Search among crystals of space group Pmm2 for a target density of states near the Fermi level

A crystal with a density of states near the Fermi level of 0.461 states/eV per atom, within 0.030 states/eV per atom, is sought among 9 crystals of space group Pmm2. One candidate at a time is calculated with optB88-vdW in SIESTA. The structures were not relaxed with the method used here but with PBE.

The table gives the known mean atomic mass for every candidate.

```
candidate    mean atomic mass (u)
Ta3NbSi4                       94
HfTa3Si4                      104
YHf2Nb                        135
ZrTa3Si4                       93
Co2Ni2PdPt3                   116
YHf2V                         124
W3MoN4                         88
YHf2Ta                        157
Ti3WSi4                        55
```

For crystals of space group Pmm2, earlier results link the mean atomic mass to the density of states near the Fermi level. Those with a higher mean atomic mass mostly have a higher density of states near the Fermi level. The search makes use of this trend.

Candidate 1 is Ta3NbSi4. Its density of states near the Fermi level is 0.373 states/eV per atom. The value lies below the target. The next choice is HfTa3Si4, with a higher mean atomic mass of 104 u. It gives 0.445 states/eV per atom. This value is within the tolerance. The search ends with this crystal, after two runs.